Target: a lattice parameter b of 3.167 Å for Zr2CN (C2/m), to within 0.002 Å, by varying the share of Zr replaced by Hf. Calculations were done with LDA in VASP. Only 0, 33.3, 66.7, 83.3 and 100 % can be used as settings for the runs.

Starting at 100 %, we obtain 3.158 Å. Starting from an extreme setting gave a value below the target. That leaves only the settings on one side, and 66.7 % comes next, at 3.175 Å.

From the last two runs, a linear estimate gives roughly 82 %. The run at 83.3 %, the closest available, yields 3.166 Å. That is within the tolerance of the target, so the search stops here.